For Se (P3_121), the biaxial strain in the (0001) plane giving a maximum zone-centre phonon frequency without LO shift of 243 cm⁻¹, with a tolerance of 1 cm⁻¹, was searched for. The calculations were carried out at the r2SCAN+D3(BJ) level using the unnamed plane-wave code. Only the settings 0, +1, +2 and +3 % can be used for the runs.

The first run, at 0 %, gave 235 cm⁻¹.

A value below the target was obtained in the first run, which used a setting at one end of the range. The search is therefore continued on the one remaining side, with +1 %. The result is 238 cm⁻¹.

Drawing a straight line through the last two points yields about +2.7 % for the target. The next run was therefore performed at +3 %, giving 243 cm⁻¹.

The target of 243 cm⁻¹ is thus met within the tolerance, and the search is ended after three runs.